# Which of the crystals of space group Pmm2 that contain tin has the wanted Debye temperature

This search goes through 13 crystals of space group Pmm2 that contain tin for a Debye temperature of 171.73 K, within 9.00 K. PET-OMat-S calculations in UPET treat one candidate at a time.

The mean atomic mass of each candidate is already known:

```
candidate    mean atomic mass (u)
V2GeSnH2                     49.2
Si2SnC                       46.7
NiCuAuSn                    109.5
NiCuSnBi                    112.5
Co3Cu2AgSn2                  81.1
Ni3Ag3Sn2                    92.1
Si5Ge6Sn                     57.9
In3Cu2Ag2Sn                 100.8
Cu5PdSn2                     82.7
InNiCuSn                     88.9
Si3Sn4Pb                     95.8
CuAgSnBi                    124.8
In3Cu3AgSn                   95.2
```

The choice is guided by earlier results for crystals of space group Pmm2 that contain tin: where the mean atomic mass is higher, the Debye temperature is mostly lower.

1. The first candidate is In3Cu3AgSn, with a Debye temperature of 197.72 K.
2. Above the target. In3Cu2Ag2Sn has a higher mean atomic mass, 100.8 u, and gives 174.43 K.

That matches 171.73 K within the tolerance. The search stops after two runs.